## Looking through crystals of three elements for a given volume per atom

We look among 16 crystals of three elements for one with a volume per atom of 12.97 Å³, within 0.70 Å³. The volume per atom is calculated with PBEsol in GPAW 26.7.0, one candidate after another.

The mean atomic mass of each candidate is already known and is listed in the table below.

| candidate | mean atomic mass (u) |
|---|---|
| GaNiAs (half-Heusler) | 67.78 |
| Sc2Br3Cl3 (Pm) | 54.50 |
| TiAl6Ni (C2/m) | 33.56 |
| Al5GaAs6 (Pmm2) | 54.51 |
| TiMoSi2 (P-6m2) | 50.00 |
| K3I2Br (P4/mmm) | 75.17 |
| Si3Sn2C (Imm2) | 55.61 |
| Mn3Zn2Ag (Cmmm) | 67.24 |
| La2CuO4 (I4/mmm) | 57.91 |
| BaPdO2 (P4/mmm) | 68.94 |
| Fe3RuSi4 (R3) | 47.62 |
| K2SnF6 (P-3) | 34.54 |
| Zn2HgS3 (Imm2) | 71.25 |
| TiAl3O6 (R3) | 22.48 |
| Pb3TeSe2 (Immm) | 151.19 |
| SrAuGe3 (I4mm) | 100.50 |

Earlier results for crystals of three elements show that those with a higher mean atomic mass mostly have a larger volume per atom. We use this to guide the choice among the candidates.

1. The search opens with GaNiAs, which gives 15.22 Å³.
2. To bring the value down, the next candidate is La2CuO4, with a lower mean atomic mass, namely 57.91 u. Its result is 13.25 Å³.

This is close enough to the target of 12.97 Å³, so this is the crystal we set out to find.